# Screening crystals of two elements by effective electron mass

The task is to find which of 12 crystals of two elements has an effective electron mass of 0.528 mₑ, to within 0.020 mₑ. Calculations with SCAN in GPAW 26.7.0 give the effective electron mass of one candidate at a time.

Earlier calculations supply the minimum direct gap for all candidates, and the table below lists them.

```
candidate    structure  minimum direct gap (eV)
Li3P          P6_3/mmc                      2.5
Na3Sb            Fm-3m                      1.0
KBr          rock salt                      5.1
MgSe         rock salt                      3.4
MgO           wurtzite                      4.2
AlAs       zinc blende                      2.5
LiCl         rock salt                      7.3
Si3Ge             P3m1                      1.0
Na3P          P6_3/mmc                      1.0
SnC        zinc blende                      0.9
BP            wurtzite                      3.1
SrF2          fluorite                      7.6
```

Among crystals of two elements, a larger minimum direct gap mostly goes with a larger effective electron mass, as earlier results show. The search uses this to pick candidates. First in line is Si3Ge, with a calculated effective electron mass of 0.277 mₑ. To raise the result, the next candidate is KBr, whose minimum direct gap of 5.1 eV is larger. It gives 0.386 mₑ. The result falls short of the target. We turn to a crystal with a larger minimum direct gap, SrF2 with 7.6 eV, and obtain 0.523 mₑ. This meets the target of 0.528 mₑ, so this crystal is the one sought.